A crystal with the wanted density, picked from crystals that contain aluminium

This search goes through 13 crystals that contain aluminium looking for a density of 3.88 g/cm³ (tolerance 0.20 g/cm³). Each candidate is calculated on its own, using RPBE+D4 in VASP.

The mean atomic mass of each candidate is already known:

<table>
<tr><th>candidate</th><th>structure</th><th>mean atomic mass (u)</th></tr>
<tr><td>AlFe</td><td>CsCl type</td><td>41</td></tr>
<tr><td>AlNi</td><td>CsCl type</td><td>43</td></tr>
<tr><td>ScAl3</td><td>Cu3Au type</td><td>31</td></tr>
<tr><td>AlSn</td><td>WC type</td><td>73</td></tr>
<tr><td>AlRu</td><td>CsCl type</td><td>64</td></tr>
<tr><td>LiAlH4</td><td>P4/mmm</td><td>6</td></tr>
<tr><td>TiAl3</td><td>I4/mmm</td><td>32</td></tr>
<tr><td>AlN</td><td>zinc blende</td><td>20</td></tr>
<tr><td>AlNi3</td><td>Cu3Au type</td><td>51</td></tr>
<tr><td>AlN</td><td>rock salt</td><td>20</td></tr>
<tr><td>AlN</td><td>wurtzite</td><td>20</td></tr>
<tr><td>TiAl</td><td>CsCl type</td><td>37</td></tr>
<tr><td>Al2O3</td><td>R-3</td><td>20</td></tr>
</table>

Earlier work on crystals that contain aluminium suggests a rule of thumb: where the mean atomic mass is higher, the density is mostly higher too. We follow it here.

AlRu goes first and gives 8.11 g/cm³. Since the value exceeds the target, the next candidate is AlN (zinc blende), whose mean atomic mass is lower at 20 u. Its result is 3.32 g/cm³. That falls short. Trying a higher mean atomic mass with TiAl3 (32 u) gives 3.48 g/cm³. Too low, so we chose TiAl, with a higher mean atomic mass of 37 u. It gives 3.93 g/cm³. So this crystal is the one the search was after. Done after four runs.